Among 13 crystals of three elements, we seek a maximum zone-centre phonon frequency without LO shift of 443.99 cm⁻¹, within 20.00 cm⁻¹. Each trial is one PBE+D3 calculation in CP2K. Start from volume per atom, known for each candidate from earlier calculations.

```
candidate          volume per atom (Å³)
Al2GaSb3 (P3m1)                    29.7
GaIn2As3 (Imm2)                    27.1
Al2GaP3 (P3m1)                     20.6
In2AsP (P3m1)                      27.6
LiGaAg2 (Heusler)                  15.4
SnPbCl6 (R3)                       30.1
Al4SbAs3 (P-43m)                   24.8
GaInSb2 (P3m1)                     32.8
SiSn3C4 (P-43m)                    14.7
B2PN (P-4m2)                        8.7
GePb3C2 (Imm2)                     22.9
In2BP3 (I-4m2)                     20.5
SiSnC2 (P6_3mc)                    13.3
```

Use the trend found earlier for crystals of three elements: a larger volume per atom mostly means a lower maximum zone-centre phonon frequency without LO shift.

We start with Al2GaSb3: 323.06 cm⁻¹. Since the value is too low, Al4SbAs3 follows, its volume per atom being smaller at 24.8 Å³. It yields 385.54 cm⁻¹. A linear estimate places the target at about 20.2 Å³ in volume per atom. Of the remaining crystals, In2BP3 (20.5 Å³) is nearest. Result: 603.81 cm⁻¹. By a straight line through the last two points, the target needs a volume per atom near 23.6 Å³. GePb3C2, with 22.9 Å³, is closest among the rest and yields 456.49 cm⁻¹. Its value matches 443.99 cm⁻¹ within the tolerance, so this is the crystal looked for.